In-plane stress of Si3N4 (Fd-3m) as a function of biaxial strain in the (001) plane

The question is what biaxial strain in the (001) plane brings the in-plane stress of Si3N4 (Fd-3m) to -10.7 GPa, give or take 1.0 GPa. It is settled by MACE-MPA-0 calculations in MACE. Calculations are limited to -1.5, -0.75, +0.75 and +1.5 %.

At -0.75 %, the first calculation gives -5.0 GPa.

So far the result is too high. It is known that more stretching needs more tensile stress. The search therefore moves to -1.5 %, which gives -10.1 GPa.

The result is within the tolerance. The search is complete after two runs.